Locating a prescribed band gap among crystals that contain bromine

Which of 9 crystals that contain bromine has a band gap of 4.41 eV, to within 0.10 eV? To answer this, candidates are calculated one after another with WC, using Quantum ESPRESSO. Earlier calculations give the following values of the formation energy for the candidates.

```
candidate  structure  formation energy (eV/atom)
NaBr       rock salt                      -1.672
NaAgIBr          R3m                      -0.918
NaAgBrF          R3m                      -1.335
KAgBr2        P4/mmm                      -1.002
KBr        rock salt                      -1.848
NaAgBrCl         R3m                      -1.058
CsBr       rock salt                      -1.907
RbBr       rock salt                      -1.857
AgBr       rock salt                      -0.370
```

The choice among the candidates draws on earlier results for crystals that contain bromine, in which those with a higher formation energy mostly have a smaller band gap.

The first candidate is NaAgIBr, whose band gap comes out as 1.80 eV.

Because the result is too low, a candidate with a lower formation energy followed, namely NaBr with -1.672 eV/atom. The calculated value is 4.05 eV.

The last two results, taken on a straight line, point to a formation energy of approximately -1.793 eV/atom. This is best matched among the remaining crystals by KBr, with -1.848 eV/atom. The result was 4.37 eV.

The result matches the target of 4.41 eV, so this is the crystal that was looked for.